Search over pressure for a target density of Zn3CdTe2Se2 (Pm)

The target was a density of 5.832 g/cm³, within 0.010 g/cm³, for Zn3CdTe2Se2 (Pm), to be reached by choosing the pressure. The calculations were done with LDA in CP2K 2026.2. Runs were possible only at 0, 0.5, 1 and 1.5 GPa.

The first run, at 1 GPa, gave 5.907 g/cm³.

The value so far was too high. Since pressure raises the density, the next run used 0.5 GPa, which gave 5.859 g/cm³.

A straight line through the last two runs reached the target at about 0.22 GPa. The nearest available setting was 0 GPa, which gave 5.810 g/cm³.

Since 0 GPa and 0.5 GPa are neighbouring settings and their results enclosed 5.832 g/cm³, no further runs were possible. Neither was within the tolerance. The closest value, 5.810 g/cm³, came from 0 GPa, and a straight line between the two results reached the target at about 0.22 GPa.

The table below gives the full list of runs described above, ordered as they were made.

```
pressure (GPa),density (g/cm³)
1,5.907
0.5,5.859
0,5.810
```